# Search among crystals that contain zirconium for a set linear thermal expansion coefficient at 300 K

This memo tracks a search over 13 crystals that contain zirconium. Target linear thermal expansion coefficient at 300 K: 7.46 ×10⁻⁶/K, within 0.30 ×10⁻⁶/K. Runs use PBEsol in VASP 6.6.1, one crystal at a time. Earlier runs already give the Debye temperature for all candidates. See the table.

```
candidate,structure,elastic Debye temperature (K)
ZrSnS4,I-4,144
ZrHf2C3,Immm,586
Zr3TiN4,Pm-3m,720
ZrP,rock salt,476
ZrPtGe,half-Heusler,312
ZrSiSe,P4/nmm,461
Zr2TaC2N,P-3m1,651
ZrO2,I4_1/amd,390
ZrPt3,Cu3Au type,344
ZrCoBi,half-Heusler,321
Zr4CN3,Pm-3m,698
ZrIrSi3,I4mm,289
Zr2AlB6,R-3m,934
```

Guide for the choice: among crystals that contain zirconium, a higher Debye temperature has mostly come with a smaller linear thermal expansion coefficient at 300 K in earlier results.

Start: ZrO2, with a linear thermal expansion coefficient at 300 K of 1.19 ×10⁻⁶/K.

Too low. Next is a crystal with a lower Debye temperature: ZrSnS4, at 144 K. It gives 24.36 ×10⁻⁶/K.

The last two results, on a straight line, point to a Debye temperature of about 323 K. ZrCoBi (321 K) is nearest and gives 8.46 ×10⁻⁶/K.

By a straight line through the last two results, the target lies near 332 K in Debye temperature. ZrPt3 is closest at 344 K. It gives 7.92 ×10⁻⁶/K.

Search closed. Based on the results so far and the search rule, the target crystal should have a Debye temperature between 344 K and 390 K. No untried candidate falls in that range. The closest result was that of ZrPt3, at 7.92 ×10⁻⁶/K.